The search covers 8 crystals of three elements. Target: an effective electron mass of 0.513 mₑ, within 0.010 mₑ. Each run is one r2SCAN+rVV10 calculation in VASP for one candidate.

Here is the band gap for each candidate, taken from earlier calculations.

| candidate | structure | band gap (eV) |
|---|---|---|
| Ge2SeS | P2_1/c | 1.11 |
| GaBN2 | Aem2 | 3.02 |
| CrSiSe3 | R-3 | 1.13 |
| Ge4Se3S | P-1 | 1.08 |
| BiSbSe3 | R3m | 0.36 |
| YAlO3 | P3m1 | 3.56 |
| NaTlS2 | R-3m | 1.01 |
| PbBi2Te4 | R-3m | 0.83 |

Earlier results for crystals of three elements show that a larger band gap mostly goes with a larger effective electron mass. This guides the choice.

1. The search begins with Ge4Se3S, which gives 0.255 mₑ.
2. This is too low. So the next crystal should have a larger band gap. We take GaBN2, with band gap 3.02 eV. It gives 0.514 mₑ.

That matches the target. The search stops here.